Goal: pick, from 11 crystals that contain scandium, a crystal with an effective hole mass of 2.5 mₑ within 0.1 mₑ. The effective hole mass comes from r2SCAN runs in VASP 6.6.1, one candidate at a time.

For each candidate, the band gap is known from earlier calculations and appears in the following table.

```
candidate,structure,band gap (eV)
ScAsO4,Cmmm,1.44
Sc2GeS4,I-4m2,0.55
Sc3Ge2N3O4,I-4m2,1.68
ScInSi2O7,C2,4.29
La4LuSc3O12,P-1,4.37
Y3Sc2AlN6,P3m1,0.57
ScPdAs,half-Heusler,0.56
Sc6AlInN8,P2,1.14
YSc2AlN4,Pmmm,0.65
ScInBi2O6,R3,3.38
Sc6AlGa3N10,Amm2,0.80
```

Among crystals that contain scandium, those with a larger band gap mostly have a larger effective hole mass, according to earlier results. We use this to choose the next candidate. Starting with Sc6AlInN8, we obtain 0.5 mₑ. Too low. The next choice is ScInSi2O7, with a larger band gap of 4.29 eV, and it returns 2.5 mₑ. The result lies within the tolerance, so this is the crystal we look for, found after two runs.